## Finding a target band gap among crystals of four elements

Candidates: 16 crystals of four elements. Target: a band gap of 0.73 eV, within 0.10 eV. Method G0W0@r2SCAN, code VASP, one candidate per run. Before these calculations, all structures were relaxed with r2SCAN.

Each candidate's mean atomic mass is available in advance, as listed here.

| candidate | mean atomic mass (u) |
|---|---|
| Na2TaNbO6 (R3) | 41.6 |
| AlGa4In3P8 (Pm) | 56.1 |
| AlGa4In3N8 (Pm) | 47.6 |
| CdCu2SiS4 (I-4) | 49.5 |
| AlGa4In3As8 (Pm) | 78.1 |
| Ba2HfTiO6 (P4/mmm) | 59.7 |
| AlIn2AsP2 (Cm) | 65.6 |
| Ba2ZrTiO6 (Fm-3m) | 51.0 |
| MgZn3W4N8 (C2/m) | 66.7 |
| CaMgC2O6 (R-3) | 18.4 |
| GaInCdO4 (R3m) | 51.6 |
| AlCu2BSe4 (I-4) | 60.1 |
| MgZnW2N4 (Imm2) | 64.2 |
| Cu2HgSiS4 (I-42m) | 60.5 |
| Cu2HgSiSe4 (I-42m) | 84.0 |
| AlGaIn2P4 (R3m) | 56.3 |

Trend from earlier results, limited to crystals of four elements: higher mean atomic mass, mostly smaller band gap. Candidates are picked accordingly.

1. Starting with MgZn3W4N8 gives a band gap of 0.90 eV.
2. The value is above the target, so AlGa4In3As8 comes next. Its mean atomic mass, 78.1 u, is higher, and its result is 0.76 eV.

It matches the target of 0.73 eV. Search complete after two runs.